Searching among crystals of space group P3m1 for a crystal with a chosen effective hole mass

Among 10 crystals of space group P3m1, one with an effective hole mass of 0.479 mₑ within 0.009 mₑ is sought. The calculations use GLLB-SC in GPAW, one candidate at a time. All structures come from an earlier relaxation with r2SCAN.

Earlier calculations already provide band gap for all candidates, summarised in this table.

| candidate | band gap (eV) |
|---|---|
| Mg3Zn3SeS5 | 3.3 |
| BeCd2Se3 | 1.9 |
| CaMg2AsP | 2.8 |
| AlGa3Sb4 | 0.3 |
| ZnSe | 2.3 |
| GaBN2 | 4.5 |
| MgSnPbS3 | 0.6 |
| SrMg2AsP | 2.8 |
| TiZnN2 | 2.2 |
| Mg2Cd4Se3S3 | 2.2 |

Guiding the choice is a rule from earlier results for crystals of space group P3m1: a larger band gap mostly comes with a larger effective hole mass. For the first candidate, AlGa3Sb4, the effective hole mass comes out at 0.074 mₑ. Too low. Next is CaMg2AsP, whose band gap of 2.8 eV is larger, with a result of 0.403 mₑ. From the last two results, a straight line points to a band gap of about 3.4 eV. Closest to that is Mg3Zn3SeS5, with 3.3 eV, which gives 0.483 mₑ. With this result the crystal that was looked for has been found.